## Effect of pressure on the mean nearest-neighbour distance of HgBiO2 (P6_3/mmc)

Goal: find the pressure at which HgBiO2 (P6_3/mmc) has a mean nearest-neighbour distance of 2.325 Å, within 0.002 Å. We use BLYP calculations in SIESTA. Values are available at 0, 1.5, 3 and 6 GPa. Other settings have no entries.

At 1.5 GPa, the first run gives 2.311 Å. So far the result is too low. We know that pressure usually brings the atoms closer together. This points to 0 GPa, which gives 2.325 Å. That is within the tolerance. In total the search took two runs.